For Ga2TeSe (P3m1), we search for the biaxial strain in the (0001) plane that brings the band gap to 0.44 eV, accepting any result within 0.02 eV. All runs use PBE+D3(BJ) in GPAW. Runs are available at -1.6, -0.8, 0, +0.8 and +1.6 % and at no other settings.

A first calculation at 0 % returns 0.30 eV. The result is lower than wanted. Which way to move is not yet known from one run, so the next calculation is at -1.6 %. It gives 0.59 eV. The linear estimate from the last two runs is about -0.77 %. The nearest setting we can use is -0.8 %, and it gives 0.44 eV. With this result inside the tolerance, we stop after three runs.

The table below lists every run described above, in the order in which it was made.

```
strain (%),band gap (eV)
0,0.30
-1.6,0.59
-0.8,0.44
```